Goal: a lattice parameter a of 3.353 Å for GaInN2 (P3m1), within 0.008 Å, by choosing the share of In replaced by Y. Method: PBEsol, run in VASP. Only the settings 0, 33.3, 66.7 and 100 % are open to us.

The starting point is 66.7 %. There the value is 3.432 Å. This value is too high. One run does not show which way to go. So a second run is made at 0 %, and it gives 3.354 Å. This falls within the tolerance. No further runs are needed.